Determination of the biaxial strain in the (100) plane at which RuSn2 (I4/mcm) attains a target volume per atom

To locate the biaxial strain in the (100) plane giving a volume per atom of 19.44 Å³ (within 0.04 Å³) for RuSn2 (I4/mcm), a series of PBEsol calculations was run in the unnamed code. The grid of settings comprised -1.6, -0.8, 0, +0.8 and +1.6 % only.

The search began at 0 %, where the value was 19.22 Å³.
Because stretching a crystal usually gives it more volume, and the result up to that point was too low, +1.6 % was chosen next. It gave 19.60 Å³.
The straight line through the previous two runs crossed the target at about +0.93 %. At +0.8 %, the setting nearest to this, the value was 19.41 Å³.
The result met the target of 19.44 Å³ within the tolerance, so no further runs were made.